# Screen of crystals that contain calcium by formation energy

This section looks for a crystal among 9 crystals that contain calcium whose formation energy is -0.6762 eV/atom, within 0.1000 eV/atom. Candidates are calculated one after another with AM05 in SIESTA.

For each candidate, the volume per atom is already known from earlier calculations:

```
candidate           volume per atom (Å³)
Rb5Ca2As3 (I4/mmm)                 36.23
BaCaSn2O6 (P4/mmm)                 13.82
Ca3BeF8 (Cmmm)                     12.20
CaAl2Ga2 (P-3m1)                   21.96
CaO (rock salt)                    13.74
Ca3ZnO4 (Pm-3m)                    12.79
CaCuO2 (P4/mmm)                    11.63
Ca3MgF8 (Cmmm)                     12.76
SrCaO2 (R-3m)                      15.37
```

Guided by earlier results for crystals that contain calcium, the search assumes that a larger volume per atom mostly means a higher formation energy.

A first calculation for SrCaO2 yields a formation energy of -2.9415 eV/atom. Since the value is below the target, a candidate with a larger volume per atom is chosen: Rb5Ca2As3, at 36.23 Å³. Its result is -0.6302 eV/atom. That makes it the crystal sought, and the search stops after two runs.